Ga3AlAs4 (Amm2): maximum gap near the Fermi level as a function of share of As replaced by Si

For Ga3AlAs4 (Amm2), the share of As replaced by Si was sought at which the maximum gap near the Fermi level equalled 0.63 eV to within 0.02 eV. The maximum gap near the Fermi level was calculated with RPBE using SIESTA. The crystal structures had been relaxed beforehand with PBE. No settings other than 0, 6.25, 12.5 and 25 % could be used for the runs.

Starting at 25 %, the calculation gave a value of 0.25 eV. Since the first run already lay at an end of the range and fell below the target, the remaining choices lay on a single side. The search moved to 12.5 %, where the result was 0.57 eV.

Although the previous step moved towards the target, it fell short, and a run at 6.25 % followed. The result was 0.63 eV. This value satisfied the tolerance set for the target, and the search finished after three runs in total.